## Picking one of the crystals of two elements by its maximum atomic spin moment

Our candidates are 10 crystals of two elements. The goal is a maximum atomic spin moment of 2.015 μB, within 0.060 μB. Each calculation uses PBE in FLEUR MaX-R8.1 and covers one crystal.

First, the density of states near the Fermi level of every candidate. Earlier calculations give these values:

<table>
<tr><th>candidate</th><th>DOS within 0.2 eV of the Fermi level (states/eV per atom)</th></tr>
<tr><td>CoAg (WC type)</td><td>0.989</td></tr>
<tr><td>NiPt (C2/m)</td><td>1.462</td></tr>
<tr><td>Fe5Pt (P-3m1)</td><td>0.991</td></tr>
<tr><td>CoAg (R-3m)</td><td>0.983</td></tr>
<tr><td>Co3Pd (R-3m)</td><td>1.151</td></tr>
<tr><td>Ni2Pd (P6_3/mmc)</td><td>2.014</td></tr>
<tr><td>IrRu (CsCl type)</td><td>1.794</td></tr>
<tr><td>V3Ga (Pm-3n)</td><td>1.798</td></tr>
<tr><td>ScFe5 (P6/mmm)</td><td>0.890</td></tr>
<tr><td>VPd3 (Cu3Au type)</td><td>1.217</td></tr>
</table>

Earlier results for crystals of two elements show that those with a higher density of states near the Fermi level mostly have a smaller maximum atomic spin moment. We use this to guide the choice.

1. First candidate: Ni2Pd. Its maximum atomic spin moment is 0.819 μB.
2. Too low. The next candidate should have a lower density of states near the Fermi level. We choose NiPt, whose density of states near the Fermi level is 1.462 states/eV per atom, and get 0.793 μB.
3. The result for NiPt moved away from the target. That goes against the rule of thumb. So the density of states near the Fermi level is not all that counts. The search goes on. We are below the target. So we look for a lower density of states near the Fermi level. ScFe5, at 0.890 states/eV per atom, gives 2.035 μB.

So the search ends here, after three runs. This is the crystal we wanted.